### A target volume per atom among crystals of space group C222

Among 11 crystals of space group C222, the task is to identify a crystal whose volume per atom equals 12.9 Å³ within 0.3 Å³. Each candidate in turn is calculated with PET-OMat-S in UPET 0.3.1.

The mean atomic mass of every candidate is already known and is listed in the following table.

| candidate | mean atomic mass (u) |
|---|---|
| TaNb3Si8 | 57.03 |
| ZrTaV2Si8 | 49.89 |
| Sc2GeSnSb2Te8 | 110.40 |
| CdNiGe8 | 75.21 |
| Sc2NbVAl4Sb4 | 69.06 |
| ZrTiSi3Ge | 49.33 |
| ZrHf3O8 | 62.89 |
| Hf2CoNi3Si4 | 70.43 |
| ZrGe3O8 | 36.43 |
| ZrHf2TiO8 | 52.01 |
| Ti2TaNbSi8 | 49.52 |

Earlier results suggest a useful rule for crystals of space group C222: where the mean atomic mass is higher, the volume per atom is mostly larger as well. The search followed this rule in choosing candidates.

1. The first calculation is made for Sc2GeSnSb2Te8 and gives 31.8 Å³.
2. With the result too high, ZrGe3O8 is chosen next for its lower mean atomic mass of 36.43 u. It gives 11.8 Å³.
3. A linear estimate from the two most recent results places the target near a mean atomic mass of 40.50 u. Among the crystals left, ZrTiSi3Ge, with 49.33 u, is closest and yields 16.0 Å³.

After three runs, the search stops here. The mean atomic mass of the wanted crystal should lie between 36.43 u and 49.33 u, as follows from the results gathered so far and from the rule used to guide the search. No untried candidate has a mean atomic mass in this range, and the nearest value found was 11.8 Å³ for ZrGe3O8.